Finding the biaxial strain in the (100) plane at which Hf2VWO8 (Cmmm) reaches a given maximum atomic spin moment

The maximum atomic spin moment of Hf2VWO8 (Cmmm) should reach 1.969 μB, within 0.005 μB. The biaxial strain in the (100) plane needed for this is found from r2SCAN calculations in the unnamed code. Calculations are available only at the following settings: -1, 0, +1 and +2 %.

A first run is made at 0 %. It gives 1.929 μB. This is too low, and one run does not show which way to go. A second run at +2 % gives 1.983 μB. Since the results at 0 % and +2 % bracket the target, a run at +1 % comes next and gives 1.957 μB. No available setting meets the target of 1.969 μB. The results for the neighbouring settings +1 % and +2 % bracket it, but neither lies within the tolerance. The closest is +1 %, with 1.957 μB. A straight line between the two results reaches the target at about +1.5 %.

The complete sequence of runs is summarised below.

| strain (%) | max. spin moment of an atom (μB) |
|---|---|
| 0 | 1.929 |
| 2 | 1.983 |
| 1 | 1.957 |